Screening germanium vacancies for a chosen defect formation energy

One at a time, 15 germanium vacancies are calculated with PBEsol in the unnamed code until one has a defect formation energy of 7.78 eV, within 0.40 eV. The outward shift of the neighbours of the candidates, taken from earlier calculations, is listed below.

```
candidate   crystal structure                                      defect  mean outward shift of neighbours (Å)
Si2GeSnC2               I-4m2                Ge vacancy, cell of 29 atoms                                 -0.30
ZnNi2Ge               Heusler                Ge vacancy, cell of 31 atoms                                  0.06
Si3Ge7C4                  R3m  Ge vacancy (site 5 of 7), cell of 41 atoms                                 -0.38
LaTiGe2                  Cmcm  Ge vacancy (5-fold site), cell of 31 atoms                                 -0.09
Sr3GeO5                 P-43m                Ge vacancy, cell of 35 atoms                                  0.40
BaSrRh4Ge4               C2/m  Ge vacancy (site 2 of 2), cell of 29 atoms                                  0.02
Ta2SiGe                  Pmm2                Ge vacancy, cell of 31 atoms                                 -0.06
Si4GeSn                   P-1                Ge vacancy, cell of 35 atoms                                 -0.31
GeC                      P3m1  Ge vacancy (site 4 of 5), cell of 29 atoms                                  0.17
Hf3Ge2                 P4/mbm                Ge vacancy, cell of 39 atoms                                 -0.02
Si3Ge4C                   R3m  Ge vacancy (site 4 of 4), cell of 31 atoms                                 -0.37
Ge5SnSe6                   Pm  Ge vacancy (site 3 of 3), cell of 23 atoms                                  0.05
Pt2SiGe                Pmc2_1                Ge vacancy, cell of 31 atoms                                 -0.06
TiSiGe                   Fdd2                Ge vacancy, cell of 35 atoms                                 -0.05
Si5Ge3C2                   Cm  Ge vacancy (site 2 of 3), cell of 29 atoms                                 -0.37
```

Among germanium vacancies, a larger outward shift of the neighbours mostly goes with a higher defect formation energy, according to earlier results. The search uses this. The first result, for the Ge vacancy in Sr3GeO5, is 10.25 eV. This is more than the target, which points toward a smaller outward shift of the neighbours. The Ge vacancy in GeC, with 0.17 Å, gives 7.79 eV. Being close enough to 7.78 eV, this crystal ends the search.